Which of the crystals that contain magnesium has the wanted effective electron mass

Using PBE in ABINIT, candidates from 11 crystals that contain magnesium are calculated one after the other until one has an effective electron mass within 0.01 mₑ of 0.43 mₑ.

Previous calculations give these band gaps for the candidates.

```
candidate           band gap (eV)
MgZn5Cd2S8 (P3m1)           1.597
MgF2 (fluorite)             6.258
MgZnCd6Se5S3 (Cm)           0.829
BaMgS2 (R-3m)               1.993
MgTe (zinc blende)          2.326
Mg2AsF (R3m)                0.986
Mg3Se2S (P3m1)              2.581
Mg3PbTe2Se2 (Pm)            1.467
MgZn2SeS2 (P3m1)            1.592
Li2MgI4 (P-42m)             3.636
MgSiO3 (R3c)                5.132
```

For crystals that contain magnesium, past results show a larger band gap usually together with a larger effective electron mass. Candidates are picked accordingly. Li2MgI4 is calculated first and gives 0.33 mₑ. The result lies below the target, so the search moves to a larger band gap. MgSiO3, at 5.132 eV, gives 0.43 mₑ. That matches the target within tolerance, and the search ends with this crystal.